At which strain along [100] under uniaxial stress does the uniaxial stress of CdGeP2 (I-42d) reach 0.560 GPa, within 0.100 GPa? Calculations with PBEsol in GPAW 26.7.0 answer this. Only the settings -1.5, -0.75, +0.75 and +1.5 % are available for calculation.

Starting at -0.75 %, we get -0.516 GPa. The value so far is too low. Since more stretching needs more tensile stress, the next run moves to +1.5 %, which gives 1.069 GPa. A linear estimate places the target around +0.78 %. We take the nearest setting, +0.75 %, and obtain 0.529 GPa. That is within the tolerance, so the search stops here.